**Looking for a crystal with a chosen transverse speed of sound among crystals that contain nickel**

I tried to identify which of 10 crystals that contain nickel has a transverse speed of sound matching 4.106 km/s within 0.090 km/s. For this I ran PET-OMat-S calculations in UPET 0.3.1, one candidate at a time.

For every candidate the mean atomic mass was known beforehand, as shown in the table.

```
candidate    structure  mean atomic mass (u)
TiNiSi           P-62m                 44.88
NiAg3           P4/mmm                 95.58
La2Ni4SiGe3       Amm2                 75.86
NiPd2WSi2         P3m1                 85.26
Al3NiCu2         P-3m1                 44.46
Al9CoNi5            R3                 39.68
CoNi2Pt2          Imm2                113.30
Mn2Fe3Ni3         Pmm2                 56.69
Ni4Pd3Si            Pm                 72.76
MnFeNiPd          Pmm2                 68.97
```

My choice was guided by a trend in earlier results for crystals that contain nickel: those with a higher mean atomic mass mostly have a lower transverse speed of sound. I started with Ni4Pd3Si, which gave 2.051 km/s. Since the result was below the target, I moved to a lower mean atomic mass and tried Al9CoNi5 (39.68 u), which gave 4.130 km/s. I reached the target with Al9CoNi5 at 4.130 km/s, after two runs.